Finding the right pressure for a chosen lattice parameter c in Ga3InO6 (Cm)

The aim is to find the pressure that gives Ga3InO6 (Cm) a lattice parameter c of 5.95 Å, within 0.01 Å. This is worked out with a series of calculations using GFN1-xTB in tblite. The choice is limited to the settings that can actually be calculated, namely 0, 2.5, 5 and 7.5 GPa.

A first calculation at 0 GPa yields 6.00 Å.

Physics gives a clear hint here, since pressure usually shortens the lattice parameters. As the value so far is too high, the next step is 5 GPa, which yields 5.92 Å.

A linear estimate from the last two runs points to about 3.1 GPa. The nearest setting we can use is 2.5 GPa, and it gives 5.96 Å.

This meets the target of 5.95 Å within the tolerance, so no further runs are needed. In all, the search took three runs.